The question is which of 13 crystals of space group Pmn2_1 has a volume per atom of 14.5 Å³, within 0.2 Å³. I calculated the volume per atom with SevenNet-0 in SevenNet 0.13.0, one candidate at a time. Here are the candidates with their known mean atomic mass:

| candidate | mean atomic mass (u) |
|---|---|
| ZrNiGe2 | 73.8 |
| PdRuSiGe | 77.1 |
| TaVO5 | 44.6 |
| PtIrSiGe | 122.0 |
| PtIrSi2 | 110.9 |
| Co2W2CS | 88.3 |
| NiPtGe2 | 99.8 |
| NiRuSiGe | 65.1 |
| NaBiSeS | 85.8 |
| CaSO4 | 22.7 |
| YTi2AuO6 | 47.8 |
| PtRuSiGe | 99.2 |
| LaIn2BiO6 | 67.4 |

What helps here is that, in earlier results for crystals of space group Pmn2_1, a higher mean atomic mass has mostly come with a larger volume per atom. So the mean atomic mass can guide which one to check.

CaSO4 comes first, at 13.7 Å³.

That's below the target. Next is TaVO5, whose mean atomic mass is higher at 44.6 u, and it gives 13.3 Å³.

TaVO5 went in the opposite direction to what the mean atomic mass suggested, so the mean atomic mass is only a rough guide. Since the result is below the target, I picked a crystal with a higher mean atomic mass, YTi2AuO6 with 47.8 u, and got 12.4 Å³.

YTi2AuO6 went in the opposite direction to what the mean atomic mass suggested, so the mean atomic mass is only a rough guide. Since the result is below the target, I picked a crystal with a higher mean atomic mass, NiRuSiGe with 65.1 u, and got 13.8 Å³.

The linear estimate from the last two results is a mean atomic mass of about 73.7 u. ZrNiGe2 comes closest among those left, with 73.8 u, and gives 16.6 Å³.

Going by a straight line through the last two results, the target sits at roughly 67.3 u in mean atomic mass. Next is LaIn2BiO6 (67.4 u), the closest match left, at 14.4 Å³.

So the answer is LaIn2BiO6, with 14.4 Å³ (14.5 Å³ wanted), found after six runs.